Calculations with GPAW 26.7.0 at the PBE0@PBE level are employed to determine the biaxial strain in the (0001) plane at which the band gap of GaN (wurtzite) equals 3.671 eV within 0.020 eV. The geometries entering these calculations stem from an earlier relaxation with PBE. Only the settings -1.5, -0.75, 0, +0.75 and +1.5 % are accessible to the calculations, which restricts the comparison to these points.

Starting at 0 %, one obtains 3.575 eV.

The first value undershoots, and to learn which way to proceed a run at +1.5 % is added, which gives 3.374 eV.

On a linear estimate the target lies at about -0.72 %, and at -0.75 %, the nearest setting available, one obtains 3.634 eV.

The last step went in the right direction but not far enough, so the next run is made further on, at -1.5 %, giving 3.677 eV.

This value is within the tolerance of the target, so no further runs were needed, and the search was complete after four runs.

Interpolated between the runs, the setting for a value of precisely 3.671 eV is about -1.395 %.